Sought here is the share of Ge replaced by Si at which Ge (diamond) attains a maximum zone-centre vibration frequency of 533.39 cm⁻¹, within 7.00 cm⁻¹, as calculated with Tersoff in LAMMPS. At present, runs can be set up at 0, 37.5, 50, 75 and 100 % only.

The search begins at 50 %, which gives 446.51 cm⁻¹. With the value below the target and only one run so far, a second run at 100 % is needed. It yields 536.01 cm⁻¹. This lies within the tolerance, and the search ends here.